This search looks for the biaxial strain in the (001) plane that brings the mean nearest-neighbour distance of Li4CrFe3O8 (P2/m) to 2.013 Å, within 0.001 Å, using rigid-ion Morse in LAMMPS 22 Jul 2025. Calculations are available at -2.4, -1.6, -0.8 and 0 % and at no other settings.

The first run, at 0 %, gives 2.021 Å. Current result too high, and stretching a crystal usually moves its atoms apart, so the search moves to −1.6 %. Result: 2.006 Å.

By a straight line through the last two points, the target lies at about −0.85 %. The run at −0.8 %, the closest setting available, gives 2.013 Å. The search ends with this run, as the result lies within the tolerance.